### ZnCd3Se4 (Cm): the thickness of a film with (010) faces needed for a target band gap

For ZnCd3Se4 (Cm), the thickness of a film with (010) faces is sought that brings the band gap to 2.63 eV, within 0.03 eV, using rSCAN calculations in VASP. The geometries used here were relaxed with PBEsol in an earlier step. The accessible settings are limited to 4.2, 6.3, 8.4 and 10.5 Å.

The first run, at 10.5 Å, gives 1.94 eV.
Since the first run sat at the edge of the available settings and fell short of the target, the search can move in one direction only. 8.4 Å comes next and yields 2.09 eV.
The step helped but did not reach the target. A run further on, at 4.2 Å, yields 2.63 eV.
The result lies close enough to 2.63 eV, within the tolerance, and the search is complete.